Which pressure gives Ge3C5 (Cm) the wanted lattice parameter c

To find the pressure at which the lattice parameter c of Ge3C5 (Cm) is 5.363 Å, within 0.003 Å, I ran a series of calculations with rev-vdW-DF2 in VASP. The settings open to us are 0, 1.5, 3 and 6 GPa, and no other values can be run.

The first setting was 0 GPa, with a result of 5.376 Å.

The value so far was too high, and since pressure usually shortens the lattice parameters, the next setting had to lie on the side that corrects this. I chose 1.5 GPa, which gave 5.361 Å.

Since this lies within the tolerance, the search was complete after two runs.

Interpolating between the runs, exactly 5.363 Å would be reached at about 1.30 GPa.